# The pressure at which ZnHgSeS (R3m) attains a specified mean nearest-neighbour distance

The aim is to find the pressure at which ZnHgSeS (R3m) attains a mean nearest-neighbour distance of 2.4637 Å (tolerance 0.0030 Å). Calculations with PBE in VASP are used to answer this. Results can be obtained at 0, 1, 2 and 4 GPa. Intermediate or additional settings are not available.

The search begins at 0 GPa, which gives 2.4887 Å. At this stage the result is too high. It is known that pressure usually brings the atoms closer together. The search therefore moves to 2 GPa, where the value is 2.4564 Å. Between 0 GPa and 2 GPa the target must be crossed, and 1 GPa is therefore taken next. It returns 2.4719 Å. Between 1 GPa and 2 GPa, two neighbouring settings, the result passes through the target of 2.4637 Å. Neither setting, however, gives a value within the tolerance, so the search finds no match. The nearest value is 2.4564 Å, obtained with 2 GPa. Interpolating linearly gives an estimate of about 1.5 GPa for the target.